# Rb2S (antifluorite): pressure required for a specified minimum optical phonon frequency

For Rb2S (antifluorite), the pressure is varied until the minimum optical phonon frequency reaches 81.4 cm⁻¹ within 2.0 cm⁻¹. All runs use PBEsol in ABINIT. The workflow accepts 0, 2, 4, 6 and 8 GPa as settings and no others.

The first run, at 6 GPa, gives 109.5 cm⁻¹. Too high, but a single run cannot show which way to move. The second run, at 8 GPa, yields 116.1 cm⁻¹.

The direction was wrong. A run at 2 GPa, on the opposite side, gives 93.2 cm⁻¹. Drawing a straight line through the last two results puts the target near −1.1 GPa. The next run uses 0 GPa and gives 82.1 cm⁻¹. The result matches the target 81.4 cm⁻¹ within the tolerance, so no further runs are needed.